Among 10 crystals of space group Imm2, the one with an isotopically pure lattice thermal conductivity at 300 K of 8 W/(m K), within 1 W/(m K), was sought. The isotopically pure lattice thermal conductivity at 300 K was calculated for one candidate at a time at the PET-OMAD-S level with UPET. For each candidate, the mean atomic mass is already known and is given in the table below.

| candidate | mean atomic mass (u) |
|---|---|
| Si9Ge | 32.5 |
| In5Sb3As2 | 108.9 |
| Ga5SbAs4 | 77.0 |
| Cd2HgS3 | 86.9 |
| Si9Sn | 37.1 |
| AlIn2P3 | 58.3 |
| AlIn2As3 | 80.2 |
| AlIn2Sb3 | 103.7 |
| Al2GaAs3 | 58.1 |
| ZnCd2SeS2 | 72.2 |

Among crystals of space group Imm2, a higher mean atomic mass has been found in earlier results to go mostly with a lower isotopically pure lattice thermal conductivity at 300 K, and the selection was guided accordingly.

A value of 10 W/(m K) was obtained for the first candidate, ZnCd2SeS2. A crystal with a higher mean atomic mass was required, since the result was too high. For Ga5SbAs4, with 77.0 u, the calculation yielded 18 W/(m K). The value for Ga5SbAs4 runs against the assumed trend and lies further from the target, which shows that more than the mean atomic mass is involved. Further candidates were considered. A crystal with a higher mean atomic mass was required, since the result was too high. For AlIn2Sb3, with 103.7 u, the calculation yielded 10 W/(m K). Since the value exceeded the target, In5Sb3As2, with a higher mean atomic mass of 108.9 u, was calculated next, yielding 8 W/(m K). Since this result lies within the tolerance, the search was concluded with this crystal.